# Share of In replaced by Ga required for a target band gap in In2AsP (P-4m2)

This entry documents a search for the share of In replaced by Ga at which In2AsP (P-4m2) attains a band gap of 0.25 eV (tolerance 0.04 eV), using PBE+D4 in VASP. Results exist for the settings 25, 50, 75 and 100 % only. Intermediate settings were not computed.

The first run, at 75 %, gives 0.70 eV. As the result exceeds the target and its dependence is not yet known, a further run is made at 50 %. It gives 0.54 eV. A linear estimate from the last two results places the target near 5 %. The closest setting, 25 %, gives 0.25 eV. This is within the tolerance, and the search ends here.